Calculations with GFN1-xTB in tblite were used to establish the share of N replaced by As at which BN (zinc blende) attained a density of 3.4 g/cm³, with a tolerance of 0.1 g/cm³. The grid of settings comprised 0, 25, 50, 75 and 100 % only.

Starting at 50 %, we obtained 4.8 g/cm³.

The result exceeded the target. With only one point available, the direction of change was unknown, and a further run at 75 % gave 5.2 g/cm³.

The direction was therefore reversed, and the run at 25 % gave 4.3 g/cm³.

The value had moved towards the target without reaching it, so the search continued in the same direction at 0 %, giving 3.5 g/cm³.

This agreed with the target of 3.4 g/cm³ within the tolerance, and no more runs were needed after four runs.